**Matching a wanted elastic constant C44 within crystals that contain titanium**

Which of 10 crystals that contain titanium has an elastic constant C44 of 68.77 GPa, within 3.00 GPa? We answer this one candidate at a time. Each calculation uses SevenNet-l3i5+D3(BJ) in SevenNet. The table gives the mean nearest-neighbour distance for each candidate. These values come from earlier calculations.

```json
[
  {"candidate": "Ti2NiPtGe2", "structure": "P-4m2", "mean nearest-neighbour distance (Å)": 2.45},
  {"candidate": "TiSi4C5", "structure": "R3m", "mean nearest-neighbour distance (Å)": 1.89},
  {"candidate": "TiPbBr6", "structure": "P312", "mean nearest-neighbour distance (Å)": 2.59},
  {"candidate": "ZrTiS4", "structure": "P-3m1", "mean nearest-neighbour distance (Å)": 2.49},
  {"candidate": "Mg2TiGeO6", "structure": "R3", "mean nearest-neighbour distance (Å)": 1.91},
  {"candidate": "MgTi2NiO6", "structure": "R3", "mean nearest-neighbour distance (Å)": 1.91},
  {"candidate": "MgTiO3", "structure": "cubic perovskite", "mean nearest-neighbour distance (Å)": 2.07},
  {"candidate": "TiSnSe4", "structure": "P3m1", "mean nearest-neighbour distance (Å)": 2.64},
  {"candidate": "Mg4Ti2SiGeO12", "structure": "R3", "mean nearest-neighbour distance (Å)": 1.89},
  {"candidate": "TiSnO3", "structure": "P4mm", "mean nearest-neighbour distance (Å)": 1.96}
]
```

Among crystals that contain titanium, a larger mean nearest-neighbour distance mostly goes with a lower elastic constant C44. Earlier results show this. We use it to pick the next candidate.

First candidate: Ti2NiPtGe2, with an elastic constant C44 of 56.65 GPa. The value falls short of the target. We pick a smaller mean nearest-neighbour distance. MgTiO3 has 2.07 Å and yields 66.08 GPa. That is the crystal we wanted. The search took two runs.